For CsAuBr3 (I4/mmm), the mean nearest-neighbour distance should reach 2.765 Å, give or take 0.002 Å. The setting varied is the thickness of a film with (100) faces, and each run uses PBE in the unnamed plane-wave code. Runs are available only at the following settings: 4, 7.9, 11.9 and 15.9 Å.

At 4 Å, the starting point, the result is 2.718 Å.
Since the first value, taken at one end of the available settings, was too low, the remaining candidates all lie on a single side. Next comes 7.9 Å, and it gives 2.744 Å.
The direction was right, but the step was too small. At 11.9 Å, further along, the result is 2.755 Å.
That moved in the right direction, though not far enough. The next run, at 15.9 Å, gives 2.765 Å.
That is within the tolerance, so the search ends here.